## A search among crystals that contain zirconium for a wanted value of density

The aim was to find, among 15 crystals that contain zirconium, a crystal whose density is 6.00 g/cm³ to within 0.20 g/cm³. Each candidate was calculated separately using OFR2 in VASP 6.6.1. The mean atomic mass of each candidate is already known and is listed below.

```
candidate            mean atomic mass (u)
Zr4PdPt3Ge4 (P-43m)                 112.3
MgZr2Ti (P4/mmm)                     63.7
ZrHf2TiN2 (Amm2)                     87.3
ZrTiCN (R3m)                         41.3
ZrNbCN (R3m)                         52.5
ZrSO (P4/nmm)                        46.4
Zr4CN3 (I4/mmm)                      52.4
Zr2Si (P-62m)                        70.2
ZrHfTi2N4 (Pmm2)                     52.7
ZrTe (Pnma)                         109.4
ZrHf2N (Cmmm)                       115.6
ZrNb2VN4 (P3m1)                      48.0
ZrTe (WC type)                      109.4
Zr2TiAl (P4/mmm)                     64.3
ZrHfCN (R3m)                         73.9
```

The choice of the next candidate is guided by earlier results for crystals that contain zirconium, in which a higher mean atomic mass mostly coincided with a higher density. The calculation for Zr2TiAl, the first candidate, gives 5.47 g/cm³. The value is too low. Moving to a higher mean atomic mass, the next candidate was Zr2Si, with 70.2 u, and it gave 5.97 g/cm³. That matches the target of 6.00 g/cm³, so this crystal is the one looked for.